## Biaxial strain in the (0001) plane and the minimum direct gap of Al2GaN3 (P-3m1)

Calculations with PBE in Quantum ESPRESSO were run to find the biaxial strain in the (0001) plane that brings the minimum direct gap of Al2GaN3 (P-3m1) to 2.43 eV, within 0.05 eV. At present, runs can be set up at -1.2, 0, +1.2 and +2.4 % only.

With the first setting, 0 %, the value is 2.65 eV. This is above the target, and one run does not show which way to go, so a second run is made at +2.4 %. It gives 2.29 eV. According to a straight line through the last two runs, about +1.5 % should meet the target. The run at +1.2 %, the closest setting, gives 2.52 eV. Neither +1.2 % nor +2.4 % comes within the tolerance, although their results enclose 2.43 eV and no setting lies between them. Of the two, +1.2 % is closer, with 2.52 eV. Interpolating linearly gives about +1.7 % as the point where 2.43 eV would be reached.